At which biaxial strain in the (0001) plane does the band gap of BaCa2F6 (P-3m1) come to 8.80 eV, within 0.01 eV? We find out with HSE06@PBE in GPAW. We take the structures as relaxed with PBEsol. We restrict the search to the settings we can compute, which are -1.6, -0.8, 0, +0.8 and +1.6 %.

We begin with 0 %. This gives 8.83 eV. Too high. To find the direction we need a second point. At −0.8 % the result is 8.86 eV. We draw a straight line through the last two results. It hits the target near +0.80 %. We run at +0.8 %, the closest setting, and get 8.80 eV. This lies within the tolerance of the target, so the search ends.